At what strain along [0001] under uniaxial stress does the volume per atom of SiGeO4 (P6_3) come to 16.656 Å³, within 0.008 Å³? Calculations with PBEsol in Quantum ESPRESSO answer this. Results are available solely for -1.5, 0, +1.5 and +3 %.

Run one, at -1.5 %, gives 16.498 Å³. The result is too low, and because stretching a crystal usually gives it more volume, the correction points toward +1.5 %. The run there gives 16.616 Å³.

By a straight line through the two latest runs, the target lies at about +2.5 %, so +3 % is next, giving 16.659 Å³. As this lies within the tolerance, no further runs are needed. The search took three runs.

The table below gives every run in sequence.

| strain (%) | volume per atom (Å³) |
|---|---|
| -1.5 | 16.498 |
| 1.5 | 16.616 |
| 3 | 16.659 |